Among 12 crystals that contain calcium, a crystal is sought whose band gap equals 2.5 eV, within 0.1 eV. Each candidate is calculated in turn with PBEsol in ABINIT.

The following table lists the formation energy of each candidate, known from earlier calculations.

| candidate | formation energy (eV/atom) |
|---|---|
| CaZnO2 (C2/m) | −2.184 |
| Ca3AsN (Pnma) | −1.182 |
| Ca3InO (Pm-3m) | −1.470 |
| Ca2HfTiO6 (P4/mmm) | −3.228 |
| BaCaTi2O6 (Amm2) | −3.212 |
| CaSc2Te2Se2 (P2/m) | −1.554 |
| CaPb3 (Cu3Au type) | −0.362 |
| SrCaC2O6 (R-3) | −2.338 |
| Ca12AsP3N4 (Pm) | −1.153 |
| CaZn3O4 (P-43m) | −1.788 |
| CaIn2 (P6_3/mmc) | −0.493 |
| Sr2CaWO6 (P2_1/c) | −2.901 |

Earlier results for crystals that contain calcium show that those with a higher formation energy mostly have a smaller band gap, and this guides the choice.

The search starts with Ca12AsP3N4, whose band gap is found to be 1.1 eV. This is too low, so a crystal with a lower formation energy comes next: CaZnO2, whose formation energy is −2.184 eV/atom. It gives 2.5 eV. With this value inside the tolerance, the search is complete after two runs.